Finding the share of Zr replaced by Hf that gives Zr3CN2 (I4/mmm) its target density

We want the share of Zr replaced by Hf at which the density of Zr3CN2 (I4/mmm) comes to 7.97 g/cm³, give or take 0.40 g/cm³. Calculations with PBE in VASP should tell us. Keep in mind that the calculations can only be done at 0, 33.3, 50, 83.3 and 100 %.

First up is 33.3 %, giving 9.03 g/cm³. That is too high, and one run does not show which way to move, so the second run goes at 0 %. It gives 6.97 g/cm³. The search ends without a match. 0 % and 33.3 % are neighbouring settings whose results bracket 7.97 g/cm³, yet both miss the tolerance. Best available: 0 %, with 6.97 g/cm³. Interpolating linearly between them gives about 16 %.